Search among films that contain oxygen for a specified ionisation energy

A crystal with an ionisation energy of 6.387 eV, within 0.100 eV, was searched for among 11 films that contain oxygen. To this end, the ionisation energy was computed with VASP, using PBEsol, for one candidate at a time.

Values of the band gap are available from earlier calculations for all candidates and are collected in the following table.

| candidate | crystal structure | film | band gap (eV) |
|---|---|---|---|
| Al2O3(0001) | – | 9 Å, Al at the surface | 4.9 |
| MgZn3O4(11-20) | R3m | 4.8 Å | 1.8 |
| KClO3(010) | – | 11 Å, O at the surface | 5.1 |
| PbSbAsO6(11-20) | P312 | 5.1 Å | 2.8 |
| Al2Ge2O7(001) | C2/c | 4.6 Å | 3.3 |
| Mg4ZnO5(010) | Immm | 6.3 Å | 2.7 |
| Y2ScAlO6(11-20) | P-6m2 | 5.3 Å | 3.0 |
| Sr2TiO4(100) | I4/mmm | 5.8 Å | 2.0 |
| GdScO3(001) | Pnma | 10.9 Å | 2.9 |
| SrCa3O4(11-20) | R-3m | 6.9 Å | 2.3 |
| TiO2(10-11) | P6_222 | 7.8 Å | 3.4 |

Candidates were selected with the help of earlier results for films that contain oxygen, which show that a larger band gap mostly coincides with a higher ionisation energy.

A value of 6.655 eV was obtained for the first candidate, Al2O3(0001).

The result lay above the target. Accordingly, a candidate with a smaller band gap was selected, namely Al2Ge2O7(001) (3.3 eV), which gave 6.605 eV.

Since the value exceeded the target, Y2ScAlO6(11-20), with a smaller band gap of 3.0 eV, was calculated next, yielding 4.872 eV.

The search did not yield the wanted crystal. According to the rule followed and the results collected, its band gap should lie between 3.0 eV and 3.3 eV. No candidate that remains untried has a band gap in this interval. The closest result was obtained for Al2Ge2O7(001), for which 6.605 eV was computed.